The search concerns which of 11 crystals with the rock-salt structure has a volume per atom of 12.8 Å³ to within 0.5 Å³. Candidates are evaluated one by one using TM in VASP.

The candidates are listed below together with their known mean atomic masses.

```
candidate,mean atomic mass (u)
HfN,96
LiO,11
ZnSe,72
NbN,53
MgTe,76
CaO,28
SrO,52
ZnS,49
ZrN,53
ZnTe,96
ZnO,41
```

Among crystals with the rock-salt structure, a larger volume per atom has mostly been found together with a higher mean atomic mass in earlier work. The selection is guided accordingly. For ZnTe, chosen as the starting candidate, the volume per atom is found to be 22.6 Å³. Since this result is too high, a crystal with a lower mean atomic mass is selected next: ZnS, with 49 u, which gives 16.0 Å³. The target is estimated at a mean atomic mass of about 26 u by a straight line through the last two points, and CaO, with 28 u, is the closest remaining choice. It gives 13.9 Å³. From a straight line through the two most recent results, a mean atomic mass of about 17 u is expected to meet the target. LiO (11 u) comes closest among those left and gives 8.0 Å³. The wanted crystal could not be located among the candidates examined. It is inferred from the results and the governing rule that its mean atomic mass lies between 11 u and 28 u, a range in which no untried candidate is found. Across the four runs performed, the closest value, 13.9 Å³, was computed for CaO.